Among 12 crystals of space group P-6m2 that contain oxygen, a crystal is sought whose mean nearest-neighbour distance lies within 0.0100 Å of 2.0783 Å. The mean nearest-neighbour distance is obtained candidate by candidate from PBE calculations in VASP. The search can draw on the mean atomic mass, which is known for each candidate and listed below.

| candidate | mean atomic mass (u) |
|---|---|
| Mg2ZnO3 | 27 |
| Na2LiAsO4 | 24 |
| MgIn2GeO6 | 42 |
| Ta3GeS4O | 84 |
| V2CO | 32 |
| YAgO2 | 57 |
| Nb3GeS4O | 55 |
| Na2LiBiO4 | 41 |
| Y2Te2O | 90 |
| K2NbAuO4 | 54 |
| V3GeS4O | 41 |
| Li2TiZnO4 | 24 |

Among crystals of space group P-6m2 that contain oxygen, earlier results indicate that a higher mean atomic mass mostly goes with a larger mean nearest-neighbour distance. The selection of candidates is guided accordingly.

The search started from V3GeS4O, for which the calculated mean nearest-neighbour distance is 2.2457 Å.

The last result is too high, so a crystal with a lower mean atomic mass was taken next: Na2LiAsO4, with a mean atomic mass of 24 u. It gave 1.9748 Å.

A straight line through the last two results places the target at a mean atomic mass of about 30 u. Of the remaining candidates, V2CO comes nearest, at 32 u, and it gave 2.0829 Å.

This identifies the crystal sought, and no further candidates need to be examined.